**Search over biaxial strain in the (001) plane for a wanted band gap in AlH3O3 (P2_12_12_1)**

Goal: the biaxial strain in the (001) plane at which AlH3O3 (P2_12_12_1) has a band gap of 6.23 eV, within 0.03 eV. Calculations with SCAN in VASP. Geometries come from an earlier relaxation with PBE. Runs are possible only at -2, -1, 0, +1 and +2 %.

Run 1, at 0 %, gives 6.37 eV. Too high. A second run at +2 % shows which way to go. It gives 6.07 eV. A straight line through the last two runs reaches the target near +0.9 %. The nearest available setting is +1 %, which gives 6.22 eV. This lies within tolerance. No further runs are needed.

All runs above are tabulated here in order of execution.

```
strain (%),band gap (eV)
0,6.37
2,6.07
1,6.22
```